**Screening of crystals that contain oxygen for a target mean nearest-neighbour distance**

The 10 candidates are crystals that contain oxygen, and the aim is a mean nearest-neighbour distance of 2.11 Å within 0.01 Å. Calculations use MACE-MPA-0 in MACE, one candidate per run. Known in advance for all candidates is the mean atomic mass, given in the following table.

| candidate | structure | mean atomic mass (u) |
|---|---|---|
| Ba2CaWO6 | I4/m | 59 |
| Au2SbAsO8 | C2 | 60 |
| Li4Mg2SiGeO8 | Pm | 19 |
| CuSnO3 | R3c | 46 |
| Mg3ZnO4 | Cm | 25 |
| GdYO2 | R3m | 70 |
| ZrTi5O6 | P-6 | 36 |
| Sc2PtSnO6 | P-6m2 | 50 |
| Y2ScAlO6 | R3 | 35 |
| KYHf2O6 | P4/mmm | 58 |

Earlier results for crystals that contain oxygen show that those with a higher mean atomic mass mostly have a larger mean nearest-neighbour distance. This was used to guide the choice. The search starts with GdYO2, for which a mean nearest-neighbour distance of 2.27 Å is obtained. Above target, so the next candidate has a lower mean atomic mass: Sc2PtSnO6 at 50 u, giving 2.11 Å. The target of 2.11 Å is met by this crystal. The search is complete after two runs.